Which of 14 crystals that contain arsenic has a Sommerfeld coefficient of 37.3 mJ/(K²·mol of atoms), within 1.0 mJ/(K²·mol of atoms)? The Sommerfeld coefficient is calculated with PBEsol+DMFT in w2dynamics, one candidate at a time. The atomic positions and cell shapes come from an earlier relaxation with r2SCAN. The DMFT results are for the paramagnetic state at 600 K. Earlier calculations give the quasiparticle mass enhancement of each candidate, listed in the table below.

<table>
<tr><th>candidate</th><th>structure</th><th>mass enhancement</th></tr>
<tr><td>AlNi5As</td><td>P4/mmm</td><td>1.3</td></tr>
<tr><td>MoAs</td><td>Pnma</td><td>1.1</td></tr>
<tr><td>Nb6As5P</td><td>P-62m</td><td>1.1</td></tr>
<tr><td>Fe3As</td><td>Pm-3n</td><td>4.4</td></tr>
<tr><td>Fe3As</td><td>P6_3/mmc</td><td>5.0</td></tr>
<tr><td>Nb2V2Si4As3P</td><td>I4mm</td><td>1.1</td></tr>
<tr><td>Mo3AsP2</td><td>P-62c</td><td>1.1</td></tr>
<tr><td>Mo2AsC</td><td>Pmm2</td><td>1.1</td></tr>
<tr><td>CuAsN2</td><td>P1</td><td>1.0</td></tr>
<tr><td>BaRu2As2</td><td>I4/mmm</td><td>1.1</td></tr>
<tr><td>Ni5SiAs</td><td>P4/mmm</td><td>1.3</td></tr>
<tr><td>NiAsO4</td><td>I4_1md</td><td>3.4</td></tr>
<tr><td>MoAs2</td><td>C2/m</td><td>1.1</td></tr>
<tr><td>Ti3AsO2</td><td>P-3m1</td><td>1.4</td></tr>
</table>

Earlier calculations on crystals that contain arsenic show that the Sommerfeld coefficient mostly increases with the quasiparticle mass enhancement. This rule, which we apply only to crystals that contain arsenic, guides the choice.

For the first candidate, BaRu2As2, we obtain a Sommerfeld coefficient of 0.9 mJ/(K²·mol of atoms). This is too low, so we turn to a crystal with a larger quasiparticle mass enhancement: Fe3As (P6_3/mmc), with 5.0. It gives 36.6 mJ/(K²·mol of atoms). We have found the crystal we were looking for, which ends the search.